Screening of films with (100) faces that contain oxygen for a target electron affinity

This record covers a search among 8 films with (100) faces that contain oxygen for an electron affinity of 2.47 eV within 0.10 eV. The electron affinity of each candidate was calculated individually, using RPBE in VASP. The geometries used were taken from prior relaxations with PBEsol.

Earlier calculations had given the following values of band gap for the candidates.

```
candidate       crystal structure    film  band gap (eV)
Nb2O5(100)                   Pmmn   9.5 Å          2.065
Sr2HfTiO6(100)               I4/m  11.2 Å          3.083
YScO3(100)                   C2/m  17.5 Å          3.854
GaInO3(100)                  C2/m  12.7 Å          1.973
NbGaO4(100)                  C2/m   6.0 Å          3.650
GeO2(100)                P4_2/mnm  11.1 Å          2.114
HfO2(100)                  Pca2_1   7.8 Å          4.169
TiO2(100)                P4_2/mnm  11.5 Å          2.089
```

Among films with (100) faces that contain oxygen, earlier data showed band gap and electron affinity mostly moving in opposite directions: a larger band gap usually meant a smaller electron affinity. Candidates were picked accordingly. The first candidate was GeO2(100), with an electron affinity of 6.15 eV. To bring the value down, a larger band gap was needed. YScO3(100), at 3.854 eV, was calculated and returned 1.91 eV. A straight line through the last two results put the target at a band gap of about 3.624 eV. Of the remaining candidates, NbGaO4(100) came nearest (3.650 eV) and gave 3.72 eV. Result: no crystal found. The rule used for the search, together with the results obtained, indicated a band gap between 3.650 eV and 3.854 eV. None of the candidates not yet tried lay within those limits. The closest was YScO3(100), at 1.91 eV. In total, three runs were made.